## Finding a suitable ionisation energy among films that contain caesium

Using PBEsol in VASP 6.6.1, we calculate the ionisation energy of 10 films that contain caesium one at a time until one reaches 5.4 eV, within 0.1 eV. The band gap of every candidate is already known from earlier calculations and is collected below.

```
candidate         crystal structure                     film  band gap (eV)
Cs5Br4Cl(100)                  I4/m                   11.3 Å          4.096
Cs2PtBr6(110)                 Fm-3m                    7.5 Å          1.628
Cs2NF(100)                     Imm2                    7.4 Å          0.699
Cs2RbIn3Te6(101)                  –   8 Å, Cs at the surface          1.310
Cs2BrClO6(010)                   Cm                   12.8 Å          4.182
CsKSiF6(110)                  F-43m                    9.1 Å          6.622
CsInO2(11-20)              P6_3/mmc                    5.1 Å          1.661
CsRbCl2(001)                      –  14 Å, Rb at the surface          4.631
Cs2Te(110)                     Pnma                    9.7 Å          1.640
CsBr(001)                 rock salt                    7.2 Å          4.340
```

The choice of candidates is guided by earlier results for films that contain caesium, in which a larger band gap usually came with a higher ionisation energy. We begin with Cs2NF(100), for which the calculation gives 4.0 eV. As the value is too low, the next candidate should have a larger band gap. For CsInO2(11-20), with 1.661 eV, the calculation gives 3.8 eV. Against the guiding tendency, CsInO2(11-20) ends up further from the target, a reminder that the band gap is not all that counts. We carry on. As the value is too low, the next candidate should have a larger band gap. For Cs2BrClO6(010), with 4.182 eV, the calculation gives 6.5 eV. Being above the target, this result leads us to Cs5Br4Cl(100), which has a smaller band gap of 4.096 eV. The calculation returns 5.5 eV. This crystal is therefore the one being looked for, and the search stops.